Finding the share of Cd replaced by Zn that gives CdTe (wurtzite) the wanted band gap

The task is to find the share of Cd replaced by Zn that brings the band gap of CdTe (wurtzite) to 2.198 eV, within 0.020 eV, using PBE0@PBE in GPAW. Before any of these calculations, the crystal structures had been relaxed with PBEsol, which is another method. Here the choice is fixed in advance: a run is possible at 0, 12.5, 50, 75 and 100 % and at no other setting.

We start at 12.5 % and get 2.256 eV. Too high, then. With a single point there's no telling which direction helps, so we try 75 % and get 2.708 eV. A linear estimate from the last two runs points to about 4 %. Taking the nearest available setting, 0 %, we get 2.209 eV. That is within the tolerance, so we stop.